# CoMoB (Pnma): finding the biaxial strain in the (010) plane that gives a chosen strain normal to the plane

At what biaxial strain in the (010) plane does the strain normal to the plane of CoMoB (Pnma) reach 0.865 %, within 0.080 %? Calculations with PET-MAD-S 1.6 in UPET 0.3.1 answer this question. Only the settings -1, -0.5, +0.5 and +1 % can be computed.

The search starts at +1 %, where the value is −0.835 %. At this stage the value is too low. Because a crystal that is stretched in a plane usually gets thinner across it, the search moves to −0.5 %. The result is 0.395 %. A straight line through the last two runs reaches the target at about −1.07 %. The nearest available setting is −1 %, and it gives 0.815 %. This value is close enough to the target of 0.865 %. No further run is needed.